This entry determines the share of Zr replaced by Nb at which the volume per atom of ZrN (rock salt) reaches 11.710 Å³, within 0.070 Å³, using r2SCAN calculations in the unnamed plane-wave code. The data cover the settings 0, 25, 50, 75 and 100 % and no others.

The search begins at 0 %, with a result of 12.056 Å³.

Too high a value at the very first setting, which lies at one end of the range, leaves settings on one side only. Of these, 25 % is tried next and gives 11.716 Å³.

The search is complete after two runs, since the result lies within the tolerance.